Calculations with PBE in GPAW were performed for one candidate at a time, to identify which of 13 films that contain cadmium has a band gap of 1.8 eV within 0.1 eV.

The mean nearest-neighbour distance of each candidate, taken from earlier calculations, is listed below.

```
candidate,crystal structure,film,mean nearest-neighbour distance (Å)
CdPb2As2(100),Cmc2_1,9.0 Å,2.81
LiCd(111),Fd-3m,3.9 Å,2.69
Li4CdP2(11-20),R-3m,4.4 Å,2.41
CdSnS3(11-20),R-3,9.9 Å,2.48
Cd2SeS(11-20),–,"8 Å, Se at the surface",2.55
Ca2CdPd(010),Amm2,4.2 Å,2.84
KCdCl3(010),Pnma,6.1 Å,2.62
MgZn2CdS4(11-20),P3m1,7.9 Å,2.34
Mg2Cd3Te4Se(010),Cm,4.6 Å,2.69
Cd2TeSe(11-20),P3m1,11.3 Å,2.69
CaCdF4(100),Pmmn,7.8 Å,2.30
Zn3InCd2(11-20),–,"9 Å, In at the surface",2.74
MgCdSeS(11-20),R3m,4.2 Å,2.44
```

Earlier results for films that contain cadmium show that those with a larger mean nearest-neighbour distance mostly have a smaller band gap. This trend guided the choice of candidates.

The first candidate is CaCdF4(100), with a band gap of 3.8 eV.

Since the value exceeds the target, Cd2SeS(11-20) was taken next because of its larger mean nearest-neighbour distance of 2.55 Å. The result is 1.8 eV.

This crystal meets the criterion, and the search stops here.